Searching crystals that contain titanium for a given density of states near the Fermi level

We are looking among 13 crystals that contain titanium for one with a density of states near the Fermi level of 0.388 states/eV per atom, give or take 0.030 states/eV per atom. Each candidate is calculated separately with PBEsol in FLEUR. We used structures already relaxed with PBE and did not relax them again. The mean atomic mass of each candidate is already known and listed here.

| candidate | structure | mean atomic mass (u) |
|---|---|---|
| TiNbSi4 | F222 | 42.19 |
| TiS | NiAs type | 39.96 |
| Ti2AlCu | Pmmm | 46.57 |
| Sr2TiNbO6 | P4/mmm | 41.20 |
| TiNi3Ru3W | Pmm2 | 88.87 |
| TiTaNb2N4 | R3m | 58.83 |
| TiNi3Cu3W | Pmm2 | 74.80 |
| HfTiWN3 | P3m1 | 75.37 |
| TiC | rock salt | 29.94 |
| TiAl2 | Cmmm | 33.94 |
| TiNiIr2Si4 | Pm | 75.42 |
| Zr2TiN3 | Immm | 45.39 |
| TiNb2C3 | Immm | 44.95 |

We can use what is known for crystals that contain titanium. In earlier results, those with a higher mean atomic mass mostly had a higher density of states near the Fermi level, so that is how we pick. For TiNbSi4, the first candidate, the density of states near the Fermi level is 0.262 states/eV per atom. The result falls short, so we pick Ti2AlCu, whose mean atomic mass is higher at 46.57 u. We get 1.016 states/eV per atom. Too high. We move to a lower mean atomic mass and take TiNb2C3, with 44.95 u, which gives 0.331 states/eV per atom. Too low. We move to a higher mean atomic mass and take Zr2TiN3, with 45.39 u, which gives 0.406 states/eV per atom. That matches the target 0.388 states/eV per atom within the tolerance, so this is the crystal we wanted.